A crystal with an effective hole mass of 0.22 mₑ (tolerance 0.02 mₑ) is sought among 10 crystals of three elements. Each candidate is calculated in turn, using PBE+D3(BJ) in CP2K. Earlier calculations give the minimum direct gap of all candidates. They are collected in the following table.

| candidate | structure | minimum direct gap (eV) |
|---|---|---|
| AlBAs2 | P-4m2 | 0.8 |
| GeSbSe | Pnna | 0.8 |
| SnPbI4 | P2/m | 2.0 |
| BaCaH4 | Pmn2_1 | 3.2 |
| InAlN2 | P-4m2 | 1.1 |
| ZnCdTe2 | P3m1 | 0.8 |
| AlBP2 | P-4m2 | 0.7 |
| ZnSnSe2 | R3m | 0.7 |
| GaInS2 | R3m | 0.9 |
| Ga2TeSe | Cm | 0.7 |

The selection was guided by earlier results for crystals of three elements, according to which those with a larger minimum direct gap mostly have a larger effective hole mass.

Starting with InAlN2, an effective hole mass of 0.34 mₑ is obtained.

This is too high, so a crystal with a smaller minimum direct gap is taken next: AlBAs2, with 0.8 eV. It gives 0.22 mₑ.

This crystal is the one sought, and the search ends here.